Calculations with VASP 6.6.1 at the PBEsol level were used to find the biaxial strain in the (001) plane for which the volume per atom of CoNi2Si6 (Immm) lies within 0.020 Å³ of 13.081 Å³. Only a fixed set of settings could be run, namely 0, +0.75, +1.5 and +2.25 %.

The starting point was 0 %, where the value came out as 12.710 Å³. It is known that stretching a crystal usually gives it more volume. Because the current value was too low, this pointed to +1.5 % as the next setting, and the run there gave 12.965 Å³.

From a straight line through the previous two runs, I estimated about +2.18 %. The nearest setting available was +2.25 %, where the value came out as 13.093 Å³. This is within the tolerance, so the search ended there after three runs.

All of the calculations discussed above are summarised in the following table in order of execution.

| strain (%) | volume per atom (Å³) |
|---|---|
| 0 | 12.710 |
| 1.5 | 12.965 |
| 2.25 | 13.093 |